The mean nearest-neighbour distance of W2MoSi5Ge (Cm) as a function of biaxial strain in the (001) plane

The question considered here is the biaxial strain in the (001) plane at which W2MoSi5Ge (Cm) attains a mean nearest-neighbour distance of 2.6178 Å, with a tolerance of 0.0002 Å. Calculations with PBE, carried out in GPAW 26.7.0, are used to answer it. Calculations are available only at -0.75, 0, +0.75 and +1.5 %.

Starting at 0 %, the calculation gives 2.6128 Å. Because stretching a crystal usually moves its atoms apart, a value that is too low points to +0.75 % as the next setting. This run gives 2.6172 Å.

The direction of the last step was correct, but its size was not sufficient. A run further on, at +1.5 %, yields 2.6178 Å. This is within the tolerance of the target, and the search ends here.